Choosing the biaxial strain in the (10-10) plane at which GaInN2 (P3m1) attains a required band gap

We want the biaxial strain in the (10-10) plane at which GaInN2 (P3m1) has a band gap of 0.360 eV, within 0.009 eV. To find it, runs are made with r2SCAN in GPAW. The geometries were not relaxed with the method used here but beforehand with PBE. Only the settings 0, +0.5, +1 and +1.5 % are available for calculation.

A first calculation at +1 % yields 0.418 eV. That is too high, and one run does not show which way to go, so a second run is made at +0.5 %. It gives 0.480 eV. From the last two runs, a linear estimate places the target near +1.47 %. The run at +1.5 %, the nearest available, yields 0.357 eV. The value lies inside the tolerance, so the search finishes with three runs.